Suppose we need a crystal with a maximum zone-centre phonon frequency without LO shift of 453.5 cm⁻¹, within 20.0 cm⁻¹, and we have 16 crystals that contain tantalum to choose from. The maximum zone-centre phonon frequency without LO shift is calculated with SevenNet-0 in SevenNet 0.13.0, one candidate at a time. The volume per atom of each candidate is already known from earlier calculations, and the table below lists it.

```
candidate	structure	volume per atom (Å³)
Hf2TaVO8	Cmm2	12.19
Hf2Ta3CrSb2	Pm	18.98
HfTaSi2Ge2	C2	16.24
Li4YTaO6	C2	10.53
LuTaN2F2	P-4m2	11.84
TiTa3Cr2C6	P3	11.03
TaNb	Cmme	18.29
ScTaO4	Pc	11.20
TaSi3C4	P3m1	11.29
ZrTaSi4	C2/m	15.87
Ta5NbC6	P-6	12.17
Ta4CoRu	P4/mmm	18.41
TaVRu2O8	Cmm2	11.15
Li2TaBiO6	R3	11.47
TaNbN	P3m1	13.74
ZrTaPb2O6	P4/mmm	14.32
```

To choose among the candidates, we rely on earlier results for crystals that contain tantalum. In those, a larger volume per atom has mostly been accompanied by a lower maximum zone-centre phonon frequency without LO shift.

The first candidate is Li4YTaO6, and the calculation gives a maximum zone-centre phonon frequency without LO shift of 723.4 cm⁻¹. Since the result is too high, the next candidate should have a larger volume per atom. TaNbN, at 13.74 Å³, gives 466.4 cm⁻¹. With this result we have found the crystal we were after, and no further calculations are needed. In total, the search for 453.5 cm⁻¹ took two runs.